## Matching a required Young's modulus within crystals of space group Cm

Which of 10 crystals of space group Cm has a Young's modulus of 35.62 GPa, within 8.00 GPa? The Young's modulus is calculated with PET-OMAD-S in UPET 0.3.1 for one candidate at a time. Earlier calculations provide the volume per atom for all candidates. These values are collected below.

<table>
<tr><th>candidate</th><th>volume per atom (Å³)</th></tr>
<tr><td>Si2Ge3Pb</td><td>24.245</td></tr>
<tr><td>Pt2SnPb7</td><td>26.448</td></tr>
<tr><td>TaNbCN</td><td>10.953</td></tr>
<tr><td>AlGaIn2P4</td><td>22.686</td></tr>
<tr><td>ScGa2In3N6</td><td>13.868</td></tr>
<tr><td>Si2Ge4SnPb</td><td>25.185</td></tr>
<tr><td>Mg5TeSeS3</td><td>19.668</td></tr>
<tr><td>AlGaIn2Sb4</td><td>31.668</td></tr>
<tr><td>NbWAsP3</td><td>15.556</td></tr>
<tr><td>Mg3Zn2HgSe2S4</td><td>22.865</td></tr>
</table>

For crystals of space group Cm, earlier results indicate that the volume per atom and the Young's modulus mostly move in opposite directions: a larger volume per atom tends to accompany a smaller value of Young's modulus. The choice of candidates follows this.

First, Si2Ge4SnPb is calculated, giving a Young's modulus of 73.86 GPa. Because the result is too high, Pt2SnPb7 is calculated next. Its volume per atom of 26.448 Å³ is larger, and it yields 41.93 GPa. The crystal therefore meets the requirement, and no further candidate is examined.